The aim is to find which of 9 crystals with the half-Heusler structure that contain tin has an elastic constant C44 of 37 GPa, within 1 GPa, calculating one candidate at a time with PBEsol in the unnamed code. Earlier calculations already provide formation energy for all candidates, summarised in this table.

```
candidate,formation energy (eV/atom)
InNiSn,-0.2246
InAuSn,-0.2087
CuAgSn,0.0385
ThPtSn,-1.0608
MgZnSn,-0.1233
InCuSn,-0.0309
ThPdSn,-0.8876
MgAgSn,-0.1998
ThNiSn,-0.7042
```

For crystals with the half-Heusler structure that contain tin, earlier results indicate that elastic constant C44 mostly falls where formation energy is higher. The search uses this to pick candidates.

1. The search begins with InCuSn, which gives 22 GPa.
2. Too low. Next is ThNiSn, whose formation energy of −0.7042 eV/atom is lower, with a result of 35 GPa.
3. Joining the last two results by a straight line gives a formation energy of about −0.8078 eV/atom. ThPdSn, with −0.8876 eV/atom, is nearest among those left and yields 37 GPa.

Being within the tolerance, this crystal concludes the search.